The task is to find, among 13 crystals that contain antimony, a crystal whose density is 4.201 g/cm³, allowing a deviation of 0.100 g/cm³. We calculate the candidates one after another with PBE+D3(BJ) in CP2K 2026.2.

We already know the mean atomic mass of all candidates. It is listed below.

| candidate | structure | mean atomic mass (u) |
|---|---|---|
| GaIn3Sb4 | Amm2 | 113 |
| Ga2InSb3 | P6_3mc | 103 |
| Bi3Sb5 | R3m | 154 |
| Al3InSbAs3 | Ima2 | 68 |
| CaZn2Sb2 | P-3m1 | 83 |
| GaAlSb2 | Cm | 85 |
| InAlSb2 | P-4m2 | 96 |
| Li2CuHgSb2 | P3m1 | 87 |
| GaSbP2 | P3m1 | 63 |
| InB5Sb3N3 | C2 | 48 |
| Ga2SbAs | P-4m2 | 84 |
| In6SbAs5 | P3m1 | 99 |
| Al2SbP | P-4m2 | 52 |

Earlier results for crystals that contain antimony show that those with a higher mean atomic mass mostly have a higher density. We use this trend to guide our choice.

For the first run we choose InAlSb2, and obtain 4.971 g/cm³.

This is too high, so we next choose a crystal with a lower mean atomic mass: CaZn2Sb2, whose mean atomic mass is 83 u. It gives 5.510 g/cm³.

Here the rule of thumb fails: the result for CaZn2Sb2 is further from the target. The mean atomic mass is a useful guide, but not a complete one. Since the value is too high, the next candidate should have a lower mean atomic mass. We take InB5Sb3N3 (48 u) and find 4.237 g/cm³.

This meets the target: InB5Sb3N3 gives 4.237 g/cm³. The search required three runs.